The volume per atom of TaWMo (Fmm2) is to reach 16.437 Å³, within 0.020 Å³, by choice of the strain along [100] under uniaxial stress. Runs use PBE in VASP 6.6.1. The settings open to calculation are -3, -1.5, 0, +1.5 and +3 %, and no others.

A first run at 0 % yields 16.638 Å³. The value so far is too high. Since stretching a crystal usually gives it more volume, the next run uses -1.5 %, which gives 16.535 Å³. Taking the last two runs as a straight line, the target falls at about -2.9 %. The closest setting available, -3 %, yields 16.440 Å³. The result is within the tolerance, and the search stops.